## Al4GaAs5 (R3m): adjusting biaxial strain in the (0001) plane to obtain a required band gap

At which biaxial strain in the (0001) plane does the band gap of Al4GaAs5 (R3m) reach 0.919 eV, within 0.030 eV? This is determined here through PBE calculations in CP2K 2026.2. Results can be obtained at 0, +1.2, +2.4 and +3.6 %. Intermediate or additional settings are not available.

At 0 %, the initial calculation yields 1.108 eV. An extreme setting was used for the first run, and the resulting value exceeded the target. The remaining settings all lie on one side of it. Of these, +1.2 % came next and gave 0.910 eV. The target is thereby reached within the tolerance, which ends the search after a total of two runs. Interpolation between the calculated points gives about +1.15 % for a value of exactly 0.919 eV.